## Picking one of the films that contain mercury by its ionisation energy

Which of 11 films that contain mercury has an ionisation energy of 5.347 eV, within 0.020 eV? The ionisation energy is calculated with PBE in the unnamed plane-wave code, one candidate at a time. From previous calculations, the mean nearest-neighbour distances of the candidates are:

| candidate | crystal structure | film | mean nearest-neighbour distance (Å) |
|---|---|---|---|
| Mg3HgSeS3(11-20) | P3m1 | 8.3 Å | 2.4413 |
| HgSnCO(11-20) | R3m | 3.6 Å | 2.0950 |
| Hg5Te3Se2(11-20) | R3m | 9.2 Å | 2.7071 |
| Hg5Te2S3(11-20) | R3m | 4.4 Å | 2.5447 |
| Mg2ZnHgO4(010) | Amm2 | 12.0 Å | 1.9911 |
| Cd3Hg2Se2S3(11-20) | R3m | 8.6 Å | 2.5365 |
| CdHgTeS(11-20) | P3m1 | 4.5 Å | 2.5551 |
| Cd2Hg2SeS3(11-20) | P3m1 | 4.3 Å | 2.4860 |
| MgHgTeSe(11-20) | R3m | 13.5 Å | 2.6689 |
| CdHgTeSe(11-20) | P3m1 | 6.8 Å | 2.6935 |
| Cd2Hg2Te3Se(11-20) | R3m | 6.9 Å | 2.7537 |

Among films that contain mercury, a larger mean nearest-neighbour distance has mostly gone with a lower ionisation energy in earlier results. The search uses this to pick candidates.

The first candidate is Cd2Hg2Te3Se(11-20), with an ionisation energy of 5.209 eV. Since the value lies below the target, we take MgHgTeSe(11-20), whose mean nearest-neighbour distance is smaller at 2.6689 Å. Its result is 5.267 eV. The linear estimate from the last two results is a mean nearest-neighbour distance of about 2.5519 Å. The closest remaining candidate is CdHgTeS(11-20) (2.5551 Å). It gives 5.610 eV. After three runs, the search ends without a match. The results so far, together with the rule that guided the search, place the wanted mean nearest-neighbour distance between 2.5551 Å and 2.6689 Å, but none of the untried candidates falls in that range. The closest result was that of MgHgTeSe(11-20), at 5.267 eV.